# Pressure as a control parameter for the density of InCu3 (P-3m1)

For InCu3 (P-3m1), the pressure is sought at which the density comes to 9.149 g/cm³, with a tolerance of 0.020 g/cm³. Each run is a WC calculation in SIESTA. Calculations are available only at 0, 2, 4 and 6 GPa.

The first run, at 0 GPa, gives 8.871 g/cm³. So far the value is too low. It is known that pressure raises the density. The next run accordingly used 2 GPa and obtained 9.001 g/cm³. A straight line through the last two runs reaches the target at about 4.3 GPa. The nearest available setting is 4 GPa, which gives 9.157 g/cm³. The result is close enough to 9.149 g/cm³ to lie within the tolerance, so the search stops here.

The table that follows gives each run from the preceding description in chronological order.

| pressure (GPa) | density (g/cm³) |
|---|---|
| 0 | 8.871 |
| 2 | 9.001 |
| 4 | 9.157 |